What we want is the biaxial strain in the (0001) plane at which ZrMo2N3 (P-3m1) has a volume per atom of 10.476 Å³, give or take 0.030 Å³. To find it, we run PET-MAD-S 1.6 calculations in UPET. Our options for the calculation are -2, -1, 0, +1 and +2 %. Any answer has to be one of these.

We start at 0 % and get 10.645 Å³. Here is the reasoning. The value is too high, and stretching a crystal usually gives it more volume. Following that, we pick −2 % and get 10.339 Å³.

From a linear estimate based on the last two runs, the target should be near −1.1 %, so the next run is at −1 %, the nearest available, giving 10.490 Å³. So we are within the tolerance of the target and can stop here.

All the runs just described are collected below, in the order they were carried out.

| strain (%) | volume per atom (Å³) |
|---|---|
| 0 | 10.645 |
| −2 | 10.339 |
| −1 | 10.490 |